In this search, the setting that changes is the strain along [11-20] under uniaxial stress, and the goal is a volume per atom of 20.12 Å³ for Si (P6_3/mmc), within 0.01 Å³. All runs use r2SCAN in VASP. The calculations can only be carried out at a fixed set of settings, namely 0, +0.5, +1 and +1.5 %.

Starting at +1 %, the calculation returns 20.24 Å³. The value so far is too high. Since stretching a crystal usually gives it more volume, the next setting to try is +0.5 %, on the side this points to. It gives 20.18 Å³. Drawing a straight line through the two most recent results points to about 0.00 %. We take the closest setting, 0 %, and get 20.12 Å³. This result is within the tolerance, which brings the search to an end.